Which of 10 crystals that contain barium has a longitudinal speed of sound of 4.64 km/s, within 0.10 km/s? The longitudinal speed of sound is calculated for one candidate at a time with PBEsol in the unnamed plane-wave code.

The mean atomic mass of each candidate is already known:

```
candidate,mean atomic mass (u)
BaSrMn2F12 (R-3m),35.2
Ba2SbPO6 (Fm-3m),52.3
BaCaAlRuO6 (F-43m),40.1
BaW2S6 (C2/m),77.5
BaW2Se6 (C2/m),108.8
BaTaAlPbO6 (F-43m),64.8
BaW2O6 (C2/m),66.8
Ba2NbFeO6 (P4/mmm),51.9
BaSrPCl (P4/mmm),72.8
BaCa3Sb2O (I4mm),73.9
```

In earlier results on crystals that contain barium, the longitudinal speed of sound was mostly lower for those with a higher mean atomic mass. This trend guides the choice.

We begin with BaSrPCl. Its longitudinal speed of sound comes out as 4.22 km/s.

Since the value falls short of the target, we pick BaW2O6, with a lower mean atomic mass of 66.8 u. Its result is 4.64 km/s.

This is the crystal the search was looking for. It took two runs.